This memo tracks a search through 11 crystals that contain aluminium for a Young's modulus of 355.6 GPa, within 10.0 GPa. Each candidate is run separately with PET-OMat-S in UPET 0.3.1.

Here is the formation energy of each candidate, taken from earlier calculations:

| candidate | structure | formation energy (eV/atom) |
|---|---|---|
| AlCoIr2 | P3m1 | −0.190 |
| Sc2AlN3 | C2/c | −1.636 |
| V3Al3P8 | R3 | −0.130 |
| AlHgSbSe | R3m | −0.254 |
| K2NaAlAsP | Ima2 | −0.567 |
| Al3Ga3Sb2As4 | Cm | −0.301 |
| YScAl3N5 | Cm | −1.345 |
| Al3PtRu2 | P4/mmm | −0.817 |
| Al2In2BiP3 | Amm2 | −0.206 |
| AlCdSbS | R3m | −0.445 |
| Al8CoNiPt2Ru4 | I4/mmm | −0.779 |

Earlier results for crystals that contain aluminium show that a higher formation energy mostly goes with a lower Young's modulus. We use that to guide the choice. Our first run is on V3Al3P8, which gives 34.6 GPa. The result is below target, so a lower formation energy is called for. Sc2AlN3 has −1.636 eV/atom and comes out at 361.4 GPa. So this is the one, and the search ends here.